## Matching a target volume per atom within crystals that contain zirconium

To find which of 11 crystals that contain zirconium has a volume per atom of 14.814 Å³ within 0.100 Å³, candidates are calculated one at a time with WC in Quantum ESPRESSO 7.5. Below, each candidate is listed with its mean atomic mass, which is known beforehand.

| candidate | structure | mean atomic mass (u) |
|---|---|---|
| NaLaZr2O6 | P4/mmm | 44 |
| ZrTiC2 | P4/nmm | 41 |
| SrZrO3 | cubic perovskite | 45 |
| ZrNbCN | P4/mmm | 53 |
| Zr2Ta2CN | P3m1 | 95 |
| ZrN | rock salt | 53 |
| Zr4CN3 | P4/mmm | 52 |
| ZrTiC2 | P4/mmm | 41 |
| ZrCo2 | cubic Laves | 70 |
| CaZrTiPbO6 | Pm | 48 |
| BaZr2PbO6 | P4/mmm | 62 |

Among crystals that contain zirconium, a higher mean atomic mass has mostly gone with a larger volume per atom in earlier results, and the search uses this as a guide. The first candidate is ZrTiC2 (P4/nmm), with a volume per atom of 11.477 Å³. That is too low, so a crystal with a higher mean atomic mass comes next: Zr2Ta2CN, whose mean atomic mass is 95 u. It gives 14.762 Å³. The search ends with Zr2Ta2CN, whose value of 14.762 Å³ is close enough to 14.814 Å³, after two runs.